The mean nearest-neighbour distance of PbS (rock salt) as a function of share of Pb replaced by Sr, and where it hits the target

Target: a mean nearest-neighbour distance of 2.9604 Å for PbS (rock salt), with a tolerance of 0.0020 Å. The setting to vary is the share of Pb replaced by Sr, and the calculations use PBEsol in VASP. The settings available for the runs are 0, 25, 50, 75 and 100 %, and no others.

First setting: 50 %. Result: 2.9649 Å.

Since the value is too high and one run cannot tell the direction, we also run at 25 %. The result is 2.9591 Å.

The value lies within the tolerance of the target, so no further runs are needed.

Interpolated between the results, the setting for exactly 2.9604 Å is about 30.6 %.